The aim was a density of 5.98 g/cm³ for Y2ScInN4 (R3m), within 0.01 g/cm³, by varying the biaxial strain in the (11-20) plane. Calculations used PET-OMat-S in UPET. Only -0.5, 0, +0.5 and +1 % are available as settings for the runs.

The run at 0 % gives 6.06 g/cm³. The current result is too high. Because stretching a crystal usually lowers its density, the search moved to +1 %, which gave 5.98 g/cm³. This meets the target within the tolerance. The search required two runs.